To answer at which biaxial strain in the (001) plane the density of GaAs (zinc blende) reaches 5.539 g/cm³ within 0.010 g/cm³, runs with PET-OMAD-S+D3(BJ) in UPET are carried out. Within this work, runs are possible at -4.5, -3, -1.5 and 0 % and at no other settings.

At 0 %, the first run yields 5.460 g/cm³. It is known that stretching a crystal usually lowers its density. With the present value too low, the next run therefore uses -1.5 %, which yields 5.544 g/cm³. Here the tolerance is met, and the search stops after two runs in total.